The question is which biaxial strain in the (0001) plane gives Sc2Te2Se (P-6m2) an in-plane stress of -3.138 GPa, with a tolerance of 0.300 GPa. Runs with PBE in VASP 6.6.1 settle it. The setting must come from the list -2, -1, +1 and +2 %, as these are the only values at which a run is possible.

The first run, at -1 %, gives -1.408 GPa. So far the value is too high. Given that more stretching needs more tensile stress, the search turns to -2 %, where the calculation yields -2.940 GPa. Here the result reaches the target of -3.138 GPa within the tolerance, and the search ends.